A lattice parameter a of 6.6712 Å, within 0.0030 Å, was sought for InSb (zinc blende) by varying the share of In replaced by Gd. All runs were performed with CHGNet 0.3.0 in the chgnet package. The settings available for the runs are limited to 0, 6.25, 12.5 and 25 %.

A first run was made at 6.25 % and gave 6.6560 Å.

As the value was too low and the direction of change was not yet known, a second run was made at 25 %. It gave 6.7048 Å.

According to a straight line through the two latest results, the target lies at about 12.1 %. At 12.5 %, the nearest possible setting, 6.6716 Å was obtained.

The target of 6.6712 Å was thus met within the tolerance, and no further runs were made.